**Which of the crystals that contain ruthenium meets a set density of states near the Fermi level**

This search looked for a density of states near the Fermi level of 1.12 states/eV per atom, within 0.02 states/eV per atom, among 11 crystals that contain ruthenium. The density of states near the Fermi level was computed candidate by candidate with LAK in VASP. Structure relaxation had been done earlier with PBE.

The mean atomic mass of each candidate was already known and is listed below.

| candidate | mean atomic mass (u) |
|---|---|
| Ag2AuRu (Pmm2) | 128.44 |
| AlCuRu (I4mm) | 63.87 |
| FeNi4Ru3 (R-3m) | 74.23 |
| Al2RhRu (P4/mmm) | 64.49 |
| CoRu2 (CdI2 type) | 87.02 |
| CoRu (Cmme) | 80.00 |
| TiRu3CN3 (P3m1) | 50.64 |
| CoCuRu (I4mm) | 74.52 |
| CoPdRuSi6 (I4mm) | 48.33 |
| TaNbRu2 (Pmmm) | 119.00 |
| RuRe (CsCl type) | 143.64 |

The choice of candidates followed a trend seen in earlier results for crystals that contain ruthenium: where the mean atomic mass was higher, the density of states near the Fermi level was mostly higher as well. Candidate 1, CoRu, gave a density of states near the Fermi level of 1.00 states/eV per atom. Since the value fell short of the target, CoRu2 was chosen for its higher mean atomic mass of 87.02 u. Its result was 0.93 states/eV per atom. Against expectation, CoRu2 moved the result away from the target, showing that the mean atomic mass did not account for everything. The search continued. Since the value fell short of the target, TaNbRu2 was chosen for its higher mean atomic mass of 119.00 u. Its result was 0.98 states/eV per atom. Below target, so the search moved to a higher mean atomic mass: Ag2AuRu (128.44 u) gave 0.61 states/eV per atom. The rule of thumb failed for Ag2AuRu, whose result lay further from the target. The mean atomic mass was therefore not the whole story, and the search proceeded. Since the value fell short of the target, RuRe was chosen for its higher mean atomic mass of 143.64 u. Its result was 1.13 states/eV per atom. With this result inside the tolerance, the crystal was identified and no further candidates were examined. The search used five runs.